**Which of the crystals that contain aluminium reaches a given formation energy**

We calculate the formation energy of 12 crystals that contain aluminium one by one with PET-OMat-S in UPET until one reaches -0.49 eV/atom within 0.03 eV/atom.

The table below collects the mean nearest-neighbour distance of every candidate from earlier calculations.

```
candidate     structure  mean nearest-neighbour distance (Å)
Al2GaAsP2            Cm                               2.4008
Y2Sc3Al2InN8       Pmm2                               2.2002
AlAgPtRu          F-43m                               2.6997
Al3Sb2As          I-4m2                               2.6054
Gd3AlB            Pm-3m                               2.7295
Al2CuAg         Heusler                               2.6886
Hf2MnAl2Mo         Amm2                               2.6889
AlAg               P3m1                               2.7778
Al4CoPtRu2       P4/mmm                               2.5618
Al4SbAs2P          Pmm2                               2.4872
Ti2Al6CuPt3        Cmmm                               2.7102
Ta2AlC             R-3m                               2.3608
```

For crystals that contain aluminium, earlier results link a larger mean nearest-neighbour distance to a mostly higher formation energy, and the search relies on this link. We begin with Gd3AlB, which gives -0.13 eV/atom. To bring the result down, we take a crystal with a smaller mean nearest-neighbour distance, namely Al3Sb2As at 2.6054 Å. Its result is -0.23 eV/atom. The value exceeds the target, so we move to Al4SbAs2P, whose mean nearest-neighbour distance of 2.4872 Å is smaller. It gives -0.40 eV/atom. A straight line through the last two results crosses the target at a mean nearest-neighbour distance near 2.4246 Å. We therefore calculate Al2GaAsP2, whose mean nearest-neighbour distance of 2.4008 Å is closest, and get -0.50 eV/atom. This crystal meets the target of -0.49 eV/atom, and the search stops.